Which of 13 crystals that contain silicon has a minimum direct gap of 1.58 eV, within 0.20 eV? We answer this one candidate at a time. Each calculation uses HSE06 in VASP. All structures had been relaxed with PBEsol before this step. Below, each candidate appears with its known mean atomic mass.

| candidate | mean atomic mass (u) |
|---|---|
| ZrSi5N8 (F-43m) | 24.55 |
| SiGeO4 (I4_1/amd) | 27.45 |
| WSiGe (P3_212) | 94.85 |
| SiGe (R-3m) | 50.36 |
| Cs2SiSe3 (C2/m) | 88.47 |
| Mg4SiSnO8 (P3m1) | 26.57 |
| Li4ZrTiSi2O10 (P4mm) | 21.28 |
| Si2Sn (Pm) | 58.29 |
| TiSiO4 (P6_3mc) | 23.32 |
| Si3Ge (P-6m2) | 39.22 |
| Si3GeO8 (R3m) | 23.74 |
| Al2SiO5 (Pnma) | 20.26 |
| HfSiC2 (Cm) | 57.65 |

Earlier results for crystals that contain silicon show a pattern. Those with a higher mean atomic mass mostly have a smaller minimum direct gap. This guides the choice.

First candidate: Li4ZrTiSi2O10, with a minimum direct gap of 5.41 eV. Too high. The next candidate needs a higher mean atomic mass. We take Si2Sn, at 58.29 u. The result is 0.78 eV. A straight line through the last two results puts the target at a mean atomic mass of about 51.90 u. Among those left, SiGe comes nearest, at 50.36 u. It gives 1.22 eV. Draw a straight line through the last two points. It meets the target near a mean atomic mass of 43.87 u. Si3Ge is closest, at 39.22 u, and yields 1.41 eV. The result meets 1.58 eV. So this crystal is the answer.